**Controlling the mean nearest-neighbour distance of Nb2AsP (Imm2) through the strain along [100] under uniaxial stress**

A search was made for the strain along [100] under uniaxial stress at which the mean nearest-neighbour distance of Nb2AsP (Imm2) equals 2.5693 Å to within 0.0005 Å, using PBE as implemented in Quantum ESPRESSO 7.5. Only the settings -1, -0.5, 0, +0.5 and +1 % can be examined, as the runs are restricted to these values.

Starting at 0 %, the calculation gives 2.5665 Å. It is known that stretching a crystal usually moves its atoms apart. As the result so far was too low, the search continued with +1 %, yielding 2.5718 Å.

A linear estimate based on the two most recent runs places the target near +0.53 %, so the next calculation is made at +0.5 %, the closest available setting. It yields 2.5691 Å. This lies within the tolerance, and the search ended there.